This section describes a search for the biaxial strain in the (100) plane at which the calculated maximum zone-centre phonon frequency without LO shift of CaBr2 (Pnnm) equals 217 cm⁻¹ within 1 cm⁻¹. All runs used PBEsol as implemented in VASP. Runs are available at -2.4, -1.2, 0, +1.2 and +2.4 % and at no other settings.

A calculation at 0 % gives a value of 212 cm⁻¹. As the result lies below the target and one point alone does not show which way to proceed, we tried -1.2 % next, obtaining 219 cm⁻¹. Neither -1.2 % nor 0 %, which are neighbours among the available settings, gives a result within the tolerance, although the target of 217 cm⁻¹ lies between the two. The closer is -1.2 %, at 219 cm⁻¹. A straight-line estimate between the two results places the target at approximately -0.9 %.